**A crystal with a set net spin moment per atom among crystals that contain selenium**

Goal: among 8 crystals that contain selenium, one with a net spin moment per atom of 0.17 μB, within 0.02 μB. Candidates run one by one with r2SCAN in VASP 6.6.1. Relaxation of the structures was done earlier, with rVV10.

The density of states near the Fermi level of each candidate is known from earlier calculations.

<table>
<tr><th>candidate</th><th>structure</th><th>DOS within 0.2 eV of the Fermi level (states/eV per atom)</th></tr>
<tr><td>MoSn2Se6</td><td>C2/m</td><td>0.4</td></tr>
<tr><td>NbFeTe2Se2</td><td>P-6m2</td><td>0.6</td></tr>
<tr><td>VSe2</td><td>P-3m1</td><td>0.5</td></tr>
<tr><td>NbFeSe2S2</td><td>P-6m2</td><td>0.6</td></tr>
<tr><td>CrSe2</td><td>P-3m1</td><td>0.5</td></tr>
<tr><td>Zr2MoSe6</td><td>C2/m</td><td>0.4</td></tr>
<tr><td>VPtSe2S2</td><td>C2/m</td><td>0.4</td></tr>
<tr><td>ReWTe2Se2</td><td>P3m1</td><td>0.3</td></tr>
</table>

In earlier results for crystals that contain selenium, the net spin moment per atom is mostly larger when the density of states near the Fermi level is higher. This is used to pick candidates.

NbFeTe2Se2 first: 0.58 μB.

This is too high, so a crystal with a lower density of states near the Fermi level is taken next: MoSn2Se6, whose density of states near the Fermi level is 0.4 states/eV per atom. It gives 0.17 μB.

It is within tolerance, so this is the crystal sought.